Finding the pressure at which LiBi (P4/mmm) reaches a target density

The aim here is to find the pressure at which the density of LiBi (P4/mmm) equals 7.870 g/cm³ to within 0.040 g/cm³. The calculations use r2SCAN as implemented in VASP. Calculations are available only at 0, 1, 2 and 4 GPa.

At 0 GPa, the starting point, the value is 7.496 g/cm³. It is known that pressure raises the density. Given a result that is too low, the search continued with 1 GPa, which gave 7.703 g/cm³. A straight line through the last two runs reaches the target at about 1.8 GPa. The nearest available setting is 2 GPa, which gives 7.886 g/cm³. This meets the target 7.870 g/cm³ within the tolerance, and no further run is needed.